# Screening crystals that contain phosphorus by shear modulus

Among 13 crystals that contain phosphorus, we search for one whose shear modulus is 97 GPa within 3 GPa. The candidates are calculated one by one with MACE-MPA-0, using MACE. For each candidate, the volume per atom from earlier calculations is listed here.

| candidate | volume per atom (Å³) |
|---|---|
| AlB4AsP4 (Imm2) | 13.50 |
| Li2TaPO6 (R3) | 9.19 |
| AlP (zinc blende) | 20.68 |
| Al2PN (P3m1) | 15.20 |
| Ga8As2PN5 (Imm2) | 15.47 |
| Ga4SbAs2P (Pmm2) | 24.27 |
| In4AsP3 (R-3m) | 21.67 |
| SrCaPI (Pmm2) | 43.13 |
| YOs4P12 (Im-3) | 15.55 |
| TaNb3P3C (R3m) | 14.94 |
| Al2In3P5 (Imm2) | 24.08 |
| Nb2MnCrP2 (Pmn2_1) | 13.27 |
| Ga2BP3 (P3m1) | 17.68 |

In crystals that contain phosphorus, as earlier results show, the shear modulus mostly decreases as the volume per atom becomes larger. This served as our guide in the search.

First we calculate TaNb3P3C and obtain 64 GPa. The last result falls short, so we go to Li2TaPO6, where the volume per atom is smaller (9.19 Å³). The calculation gives 121 GPa. A straight-line estimate through the latest two results gives a volume per atom of about 11.61 Å³. Of the candidates not yet calculated, Nb2MnCrP2 lies nearest, at 13.27 Å³, and yields 98 GPa. This crystal therefore meets the requirement, which completes the search after three runs.